Search over biaxial strain in the (0001) plane for a wanted band gap of Al2GaAs2P (P3m1)

This search looked for the biaxial strain in the (0001) plane that brought the band gap of Al2GaAs2P (P3m1) to 1.11 eV, with a tolerance of 0.02 eV, using PBE in VASP 6.6.1. The set of settings at which runs could be made was restricted to 0, +0.75, +1.5 and +2.25 %.

Starting at +1.5 %, the calculated value was 0.86 eV. The result was too low. With only one point, the direction was unknown, so +0.75 % was tried next, and it gave 1.01 eV. From the last two runs, a linear estimate placed the target near +0.25 %. The nearest available setting, 0 %, gave 1.12 eV. The result lay close enough to the target of 1.11 eV, so the search stopped here.